## Selection of a crystal from crystals of space group Imma by its band gap

Among 10 crystals of space group Imma, a crystal with a band gap of 2.088 eV, within 0.100 eV, is sought. Calculations with LDA in SIESTA are carried out for one candidate after another. The crystal structures had been relaxed with PBEsol before these calculations. For all candidates, the mean atomic mass is known beforehand. The values are listed below.

```json
[
  {"candidate": "NbCoCu", "mean atomic mass (u)": 71.8},
  {"candidate": "MgAl2O4", "mean atomic mass (u)": 20.3},
  {"candidate": "MgCoGeO4", "mean atomic mass (u)": 31.4},
  {"candidate": "FeNiB2", "mean atomic mass (u)": 34.0},
  {"candidate": "Hf2CN", "mean atomic mass (u)": 95.7},
  {"candidate": "TiMoN", "mean atomic mass (u)": 52.6},
  {"candidate": "CaMgS2", "mean atomic mass (u)": 32.1},
  {"candidate": "AlCoCu", "mean atomic mass (u)": 49.8},
  {"candidate": "MgScGaO4", "mean atomic mass (u)": 29.0},
  {"candidate": "LiTiCrO4", "mean atomic mass (u)": 24.4}
]
```

The choice was guided by earlier results for crystals of space group Imma, in which the band gap is mostly smaller where the mean atomic mass is higher. For the first candidate, FeNiB2, a value of 0.000 eV is found. A crystal with a lower mean atomic mass is required, as the last value is too low. MgAl2O4, whose mean atomic mass is 20.3 u, yields 4.663 eV. The straight line through the two latest results indicates a mean atomic mass of about 27.9 u. Among those left, MgScGaO4, at 29.0 u, is nearest. It yields 3.264 eV. A straight line through the last two results puts the target at a mean atomic mass of about 36.3 u. Of the remaining candidates, CaMgS2 comes closest (32.1 u), and it gives 2.125 eV. The target of 2.088 eV is matched within the tolerance by this crystal, and the search was closed after four runs.